# Finding the share of P replaced by Se at which SiGeP2 (sheet) reaches a target distance to the site's neighbours

Which share of P replaced by Se gives SiGeP2 (sheet) a distance to the site's neighbours of 2.33 Å, to within 0.01 Å? This is determined by calculations with PET-OMat-S in UPET 0.3.1. Only the settings 0, 5.56, 8.33 and 16.67 % are available for runs.

The search begins at 5.56 %, which gives 2.47 Å.

This is above the target. One run does not show which way to go, so a second run is made at 0 %. It gives 2.33 Å. That meets the target of 2.33 Å. Search complete.